# The minimum direct gap across crystals that contain cadmium and how to hit a target

The aim here is to find, among 8 crystals that contain cadmium, one with a minimum direct gap of 1.043 eV to within 0.070 eV. Each candidate is calculated in turn using LDA in GPAW. Before these calculations, all structures were relaxed with r2SCAN.

The candidates and their known mean atomic mass are as follows.

| candidate | structure | mean atomic mass (u) |
|---|---|---|
| BeCd3SeS3 | R3m | 65.2 |
| CdGe2SnO7 | C2 | 44.4 |
| Zn5CdTe6 | P31m | 100.4 |
| ZnCdSeS | Pmm2 | 72.2 |
| Cd4TeSeS2 | Cm | 90.0 |
| CdAgHCO3 | P-6m2 | 40.2 |
| CdCN2 | R-3m | 38.1 |
| CdSe | zinc blende | 95.7 |

Earlier work on crystals that contain cadmium suggests a helpful rule for them: where the mean atomic mass is higher, the minimum direct gap is mostly smaller. This guides the choice. The first candidate is CdGe2SnO7, with a minimum direct gap of 1.995 eV. With the result above the target, we try Cd4TeSeS2, whose mean atomic mass of 90.0 u is higher. Its result is 0.224 eV. A straight line through the last two results puts the target at a mean atomic mass of about 68.9 u. Of the remaining candidates, ZnCdSeS (72.2 u) comes closest, and it gives 0.708 eV. From a linear estimate based on the last two results, the target lies at a mean atomic mass of about 59.9 u. Among those left, BeCd3SeS3 is nearest (65.2 u) and gives 1.290 eV. No untried candidate has a mean atomic mass between 65.2 u and 72.2 u, which is where the results so far and the search rule place the wanted crystal. The search therefore ends here without a hit, with BeCd3SeS3 closest at 1.290 eV.